Target band gap for HfSeS (P2_1/m): search over the strain along [001] under uniaxial stress

The band gap of HfSeS (P2_1/m) is to be brought to 0.31 eV, within 0.01 eV, by choice of the strain along [001] under uniaxial stress. Runs at several settings are calculated with LDA in GPAW 26.7.0. No settings other than -1.6, -0.8, 0, +0.8 and +1.6 % are accessible for the runs.

At 0 %, a value of 0.28 eV is found in the first run.

The value is too low. Since the direction is not yet known, +0.8 % is tried next, and 0.31 eV is obtained. With this, the target of 0.31 eV is met within the tolerance, and the search is ended.